This search covers 10 films with (11-20) faces. The target is a surface energy of 1.74 J/m², within 0.10 J/m². MACE-MPA-0 calculations in MACE are run for one candidate at a time. The candidates and their mean nearest-neighbour distances, known from earlier calculations, are shown in the table below.

```
candidate            crystal structure    film  mean nearest-neighbour distance (Å)
TaMoC2(11-20)                    P-6m2   5.9 Å                                2.095
CoCuPt(11-20)                     P3m1   5.3 Å                                2.449
Al3In2As5(11-20)                   R3m   4.1 Å                                2.487
VFe2N3(11-20)                     P3m1   6.0 Å                                1.785
KBiS2(11-20)                      R-3m   4.2 Å                                2.697
Zn2Hg3Te3Se2(11-20)                R3m   4.5 Å                                2.610
LaYS3(11-20)                      P3m1   6.7 Å                                2.663
RhRu(11-20)                       R-3m   5.4 Å                                2.585
MoP(11-20)                     WC type  11.3 Å                                2.405
Al4GaSb5(11-20)                    R3m   4.4 Å                                2.652
```

For films with (11-20) faces, earlier results link the mean nearest-neighbour distance and the surface energy. Where the mean nearest-neighbour distance is larger, the surface energy is mostly lower. This guides the selection.

The first candidate is Al4GaSb5(11-20). Its surface energy comes out as 0.45 J/m². The value is below the target. The next candidate needs a smaller mean nearest-neighbour distance. MoP(11-20) has 2.405 Å and gives 2.24 J/m². From a linear estimate through the last two points, the target lies at a mean nearest-neighbour distance of about 2.474 Å. Al3In2As5(11-20), at 2.487 Å, comes closest and returns 0.48 J/m². A straight line through the last two results puts the target at a mean nearest-neighbour distance of about 2.428 Å. Of the crystals left, CoCuPt(11-20) comes nearest with 2.449 Å, and it gives 1.79 J/m². This matches the target of 1.74 J/m² within the tolerance. It is the crystal that was sought.